Selecting among crystals of space group P3m1 by their densities

The aim is to find, among 9 crystals of space group P3m1, one with a density of 4.64 g/cm³ to within 0.06 g/cm³. I compute the density for one candidate at a time using PBEsol+D3(BJ) in SIESTA.

The mean atomic mass is already known for every candidate and is listed below.

| candidate | mean atomic mass (u) |
|---|---|
| MgS | 28.2 |
| Cd8SeS7 | 75.2 |
| In4Se3S | 91.0 |
| Ga4TeSeS2 | 68.7 |
| GeSiC2 | 31.2 |
| CdPbTe2 | 143.7 |
| In6Sb5As | 114.4 |
| BiSbTe2 | 146.5 |
| MgZn3Se4 | 67.0 |

Earlier results for crystals of space group P3m1 show that those with a higher mean atomic mass mostly have a higher density. I use this trend to guide the choice of the next candidate.

MgZn3Se4 is calculated first and gives 4.81 g/cm³. With the result above the target, I move to GeSiC2, whose mean atomic mass of 31.2 u is lower. The calculation gives 4.67 g/cm³. I find the target of 4.64 g/cm³ met by GeSiC2, with 4.67 g/cm³, after two runs.